The aim here is to find the strain along [0001] under uniaxial stress at which Cu (hcp) has a Fermi velocity of 9.758 ×10⁵ m/s, within 0.007 ×10⁵ m/s, using LDA (VWN) calculations in FLEUR MaX-R8.1. Structural relaxation was carried out separately, using PBEsol, before the properties were calculated. Only the settings -1.6, -0.8, 0, +0.8 and +1.6 % are available for runs in this workflow.

We start at 0 %, which gives 9.744 ×10⁵ m/s. This is too low, and one run does not show which way to go, so a second run is made at -0.8 %. It gives 9.711 ×10⁵ m/s.

This moved away from the target. Going in the opposite direction, +0.8 % gives 9.777 ×10⁵ m/s. Neither 0 % nor +0.8 % gives a result within the tolerance, although the target of 9.758 ×10⁵ m/s lies between their values and no setting exists between them. The best available is 0 % with 9.744 ×10⁵ m/s. By straight-line interpolation, the target would be reached at about +0.34 %.